Li5PS4Cl2 (Amm2): solving for the biaxial strain in the (001) plane at a given strain normal to the plane

For Li5PS4Cl2 (Amm2), which biaxial strain in the (001) plane brings the strain normal to the plane to 0.4 %, within 0.1 %? Each trial is a PET-OMAD-S calculation in UPET 0.3.1. The available settings are -1, -0.5, +0.5 and +1 %. There are no runs at any other setting.

At +0.5 %, the result is -0.4 %.

Current value: too low. The physics says that a crystal that is stretched in a plane usually gets thinner across it, so the next setting is -0.5 %, and it yields 0.4 %.

That is close enough to 0.4 %, within the tolerance, so the search ends after two runs.